Selection of crystals that contain tin by formation energy

The aim is to identify, among 11 crystals that contain tin, a crystal whose formation energy is -1.143 eV/atom within 0.060 eV/atom. Calculations with PBE+D3(BJ) in GPAW 26.7.0 are performed on one candidate at a time.

Previous calculations have established the mean nearest-neighbour distance of each candidate, and these values are summarized in the table.

```
candidate         mean nearest-neighbour distance (Å)
Hf2TiSnS8 (Pm)                                   2.49
SnPbSb2 (R3m)                                    2.85
HfSn4S10 (C2/m)                                  2.57
ZrSnCl8 (P2)                                     2.40
ZnSnN2 (R3m)                                     2.04
Sn4Se3S5 (Cm)                                    2.62
ZrSnO4 (P-3m1)                                   2.11
GeSnAs2 (R3m)                                    2.60
CdSnAs2 (R3m)                                    2.61
NbReSn2S8 (Pmm2)                                 2.46
GeSnSe4 (P2/m)                                   2.62
```

For crystals that contain tin, the mean nearest-neighbour distance and the formation energy have been found to rise together in most cases, which informs the selection of the next candidate.

Starting with GeSnAs2, the calculated formation energy amounts to 0.120 eV/atom. This result is too high, so a crystal with a smaller mean nearest-neighbour distance is taken next: ZrSnO4, whose mean nearest-neighbour distance is 2.11 Å. It gives -2.402 eV/atom. A linear estimate based on the last two calculations gives a mean nearest-neighbour distance of approximately 2.35 Å. The search continues with ZrSnCl8, whose mean nearest-neighbour distance of 2.40 Å is the nearest available, and obtains -1.499 eV/atom. The last two results, taken along a straight line, suggest a mean nearest-neighbour distance near 2.51 Å. Among those not yet calculated, Hf2TiSnS8 comes closest at 2.49 Å. Its result is -1.307 eV/atom. Joining the last two results by a straight line indicates a mean nearest-neighbour distance of roughly 2.57 Å for the target. The nearest remaining candidate is HfSn4S10 (2.57 Å), which gives -0.760 eV/atom. The search ended without a match. The results obtained and the rule that guided the search indicate that the sought crystal would have a mean nearest-neighbour distance between 2.49 Å and 2.57 Å, yet none of the remaining candidates falls within that range. The closest result was that of Hf2TiSnS8, at -1.307 eV/atom.